Screening crystals of space group P-43m for a given volume per atom

The aim was to find, among 9 crystals of space group P-43m, a crystal whose volume per atom is 18.850 Å³ to within 0.700 Å³. Each candidate was calculated separately using LDA in CP2K.

Each candidate's mean atomic mass, which was available beforehand, is given below.

| candidate | mean atomic mass (u) |
|---|---|
| Hg3PbTe4 | 164.9 |
| In4Sb3As | 112.4 |
| Zn4SO3 | 42.7 |
| Al4P3N | 26.9 |
| Hg3PbSe4 | 140.6 |
| In4SbAs3 | 100.7 |
| Ga4P3N | 48.2 |
| GaIn3N4 | 58.8 |
| In4As3N | 87.3 |

Among crystals of space group P-43m, a higher mean atomic mass has generally gone together with a larger volume per atom in earlier results. The selection here is guided accordingly. The first candidate is In4Sb3As, with a calculated volume per atom of 32.163 Å³. That is too high, so the next candidate should have a lower mean atomic mass: Zn4SO3, at 42.7 u. It gave 13.055 Å³. A linear estimate from the last two points places the target near a mean atomic mass of 63.8 u. The closest remaining candidate is GaIn3N4, at 58.8 u, which yielded 14.174 Å³. Since the result is below the target, I chose a crystal with a higher mean atomic mass, namely In4As3N (87.3 u), which gave 23.998 Å³. After four runs, the search has not found a suitable crystal. The results and the guiding rule place the wanted mean atomic mass between 58.8 u and 87.3 u, yet no candidate left to try lies in that interval. The nearest value came from GaIn3N4, with 14.174 Å³.